Selection of a crystal by net spin moment per atom from crystals that contain platinum

Which of 13 crystals that contain platinum has a net spin moment per atom of 1.19 μB within 0.04 μB is determined by PBE calculations in FLEUR, one candidate at a time. Structural relaxation preceded these calculations and was done with PBEsol. Earlier calculations give the density of states near the Fermi level of each candidate, listed below.

| candidate | structure | DOS within 0.2 eV of the Fermi level (states/eV per atom) |
|---|---|---|
| CoCuPt | half-Heusler | 1.2 |
| Co3PdPt3 | R3 | 1.0 |
| MnFeNi5Pt | Pmm2 | 0.8 |
| AlCo2Pt | Pmmm | 1.1 |
| CoCuPt2 | P2/m | 1.2 |
| FeNi2Pt | Pmmm | 1.0 |
| CoPt2Rh | C2/m | 1.4 |
| MnPtSn | half-Heusler | 0.6 |
| FeCo3Ni3Pt | P-4m2 | 1.0 |
| MnAl2CoPt4 | R-3m | 0.8 |
| Fe3PdPt3 | R3 | 0.9 |
| Fe5Ni3Pt2 | P2/m | 0.6 |
| Fe6CoPt | P4/mmm | 0.6 |

Among crystals that contain platinum, a higher density of states near the Fermi level has mostly gone with a smaller net spin moment per atom in earlier results. The search uses this as a guide.

The first candidate is AlCo2Pt, with a net spin moment per atom of 0.61 μB.

Too low, so we move to a lower density of states near the Fermi level: MnFeNi5Pt, with 0.8 states/eV per atom, gives 1.21 μB.

This crystal satisfies the target within tolerance and is the one sought.